### Matching a wanted work function within films with (11-20) faces

This part records a search among 12 films with (11-20) faces for a work function of 4.559 eV, within 0.040 eV. Each candidate was calculated on its own with PBEsol in GPAW. Each candidate's mean nearest-neighbour distance is known from earlier calculations and is given in the following table.

| candidate | crystal structure | film | mean nearest-neighbour distance (Å) |
|---|---|---|---|
| GaBSbAs(11-20) | R3m | 5.8 Å | 2.197 |
| ZnCuSe2(11-20) | R3m | 7.8 Å | 2.332 |
| TiRh(11-20) | R-3m | 8.8 Å | 2.552 |
| Si3Ge3C2(11-20) | P3m1 | 5.0 Å | 2.045 |
| CoNiSi4(11-20) | R-3m | 3.8 Å | 2.285 |
| GaInTe2(11-20) | R-3m | 6.4 Å | 2.809 |
| OsMo(11-20) | WC type | 5.5 Å | 2.561 |
| YSc(11-20) | WC type | 6.9 Å | 3.219 |
| NbN(11-20) | WC type | 7.3 Å | 2.127 |
| CoRh(11-20) | R-3m | 6.5 Å | 2.468 |
| IrMo(11-20) | WC type | 6.9 Å | 2.607 |
| VSiC2(11-20) | R3m | 4.6 Å | 1.840 |

In my earlier results for films with (11-20) faces, those with a larger mean nearest-neighbour distance mostly have a smaller work function. I used this to guide the choice, but only within films with (11-20) faces. I calculated CoNiSi4(11-20) first. The result was 4.733 eV. Too high. I picked ZnCuSe2(11-20) next, with a larger mean nearest-neighbour distance of 2.332 Å, and obtained 5.574 eV. ZnCuSe2(11-20) did not follow the rule of thumb: its result moved away from the target. So the mean nearest-neighbour distance is only part of the picture, and the search continued. To bring the value down, I turned to a crystal with a larger mean nearest-neighbour distance. That was GaInTe2(11-20), at 2.809 Å, which gave 4.408 eV. Following a straight line through the last two results leads to a mean nearest-neighbour distance of about 2.747 Å. I ran IrMo(11-20), the nearest remaining candidate at 2.607 Å, and obtained 4.440 eV. The value lies below the target, so I went on to TiRh(11-20), whose mean nearest-neighbour distance is smaller (2.552 Å). It gave 3.936 eV. The result for TiRh(11-20) moved away from the target, against the rule of thumb, so the mean nearest-neighbour distance is not all that counts here. I carried on with the search regardless. To bring the value up, I turned to a crystal with a smaller mean nearest-neighbour distance. That was CoRh(11-20), at 2.468 Å, which gave 4.557 eV. The value is close enough to 4.559 eV, so this crystal is the one I wanted, found after six runs.